At which biaxial strain in the (11-20) plane does the volume per atom of MgB2 (P6/mmm) come to 9.200 Å³, within 0.020 Å³? I answered this with PET-OMat-S calculations in UPET. The available settings are -2.4, -1.6, -0.8 and 0 %. No runs are possible between or beyond these values.

I started at -1.6 %, which gave 9.332 Å³.

The value so far is too high. Since stretching a crystal usually gives it more volume, I moved to -2.4 %, which gave 9.197 Å³. Since this lies within the tolerance, no further runs were needed. The search took two runs in total.